**A worked example: strain along [100] under uniaxial stress and the density of BaCaZrHfO6 (Pm)**

For BaCaZrHfO6 (Pm), we look for the strain along [100] under uniaxial stress that gives a density of 6.224 g/cm³ (within 0.007 g/cm³). Calculations with SevenNet-0+D3(BJ) in SevenNet will tell us. Runs are possible at 0, +1, +2 and +3 %, and at no other setting.

We begin with a run at +2 %. It returns 6.243 g/cm³.

So far the value is too high. Since stretching a crystal usually lowers its density, the search moves to +3 %. That run gives 6.207 g/cm³. None of the settings gives a result within the tolerance. The target of 6.224 g/cm³ is bracketed by the neighbours +2 % and +3 %. Of these, +3 % comes closest, with 6.207 g/cm³. If we join the two results by a straight line, the target sits at about +2.5 %.